In this example, runs with PBEsol in VASP 6.6.1 are made at different settings of biaxial strain in the (10-10) plane until the volume per atom of SiC (R3m) lies within 0.02 Å³ of 10.63 Å³. Runs can be carried out at -0.8, 0, +0.8 and +1.6 %, and at no other setting.

At +0.8 %, the starting point, the result is 10.49 Å³.

The value so far is too low. Since stretching a crystal usually gives it more volume, the next setting is +1.6 %, which gives 10.63 Å³.

This meets the target of 10.63 Å³ within the tolerance. The search is complete.